Which biaxial strain in the (0001) plane gives SiO2 (P3_121) the wanted band gap

The band gap of SiO2 (P3_121) depends on the biaxial strain in the (0001) plane. Which biaxial strain in the (0001) plane gives 6.55 eV, within 0.01 eV? r2SCAN+D4 calculations in VASP are used to find out. Geometries were not relaxed here. They were taken from a relaxation with PBEsol. Runs are available only at -3, -2, -1 and 0 %.

First run: 0 %, giving 6.48 eV.

The first run sat at an extreme setting and came out too low. That leaves settings on one side only. -1 % is next. It gives 6.55 eV. This is within the tolerance. The search ends.